**Crystals that contain hafnium: search for a crystal with the required maximum zone-centre phonon frequency without LO shift**

The objective was a maximum zone-centre phonon frequency without LO shift of 313.38 cm⁻¹, within 20.00 cm⁻¹, from one of 9 crystals that contain hafnium. Candidates were calculated one after another in UPET with PET-OMat-S. Earlier calculations had given the following values of volume per atom for the candidates.

| candidate | volume per atom (Å³) |
|---|---|
| HfTa3C4 (Pmmm) | 11.51 |
| ZrHfIn6 (I4mm) | 22.93 |
| Hf2TiTaO8 (Pmmm) | 12.07 |
| HfIrSi (P-62m) | 15.84 |
| HfW2 (cubic Laves) | 18.41 |
| Hf3Fe8W (P3m1) | 13.42 |
| HfSi5SnC5 (P3m1) | 13.17 |
| Hf3MoN4 (Imm2) | 11.22 |
| HfSiSn2O8 (I-4) | 10.86 |

The choice was guided by earlier results for crystals that contain hafnium, among which a larger volume per atom mostly went with a lower maximum zone-centre phonon frequency without LO shift.

A first calculation for HfSiSn2O8 returned 797.17 cm⁻¹. Too high. The next candidate, HfW2, had a larger volume per atom (18.41 Å³) and gave 267.58 cm⁻¹. The value was below the target. HfIrSi followed, with a smaller volume per atom of 15.84 Å³, and yielded 381.64 cm⁻¹. Result: no crystal found. The rule used for the search, together with the results obtained, indicated a volume per atom between 15.84 Å³ and 18.41 Å³. None of the candidates not yet tried lay within those limits. The closest was HfW2, at 267.58 cm⁻¹. In total, three runs were made.